### Searching crystals that contain antimony for a target density

We calculate the density of 10 crystals that contain antimony one by one with PBE+D4 in CP2K until one reaches 5.296 g/cm³ within 0.100 g/cm³.

Each candidate comes with a known mean atomic mass, collected in the table below.

| candidate | structure | mean atomic mass (u) |
|---|---|---|
| Ga3SbAs2 | P3m1 | 80.1 |
| LaSbI2N2 | Pmm2 | 90.4 |
| Bi2Sb2Te3Se3 | R3m | 128.1 |
| Ga4SbAs3 | P3m1 | 78.2 |
| Ga2In4Sb3As3 | Amm2 | 99.1 |
| K3SbS4 | I-43m | 45.9 |
| Al3GaSb4 | P-43m | 79.7 |
| LaSb | rock salt | 130.3 |
| Ca4Sb2O | I4/mmm | 60.0 |
| AlGaSbAs | R3m | 73.3 |

The choice follows a trend from earlier results for crystals that contain antimony: where the mean atomic mass is higher, the density is mostly higher as well.

We begin with Bi2Sb2Te3Se3, which gives 7.064 g/cm³.

To bring the result down, we take a crystal with a lower mean atomic mass, namely LaSbI2N2 at 90.4 u. Its result is 5.456 g/cm³.

From a linear estimate through the last two results, the target lies at a mean atomic mass of about 86.6 u. The closest remaining crystal, Ga3SbAs2 (80.1 u), gives 5.337 g/cm³.

With this value within the tolerance, the search has found its crystal after three runs.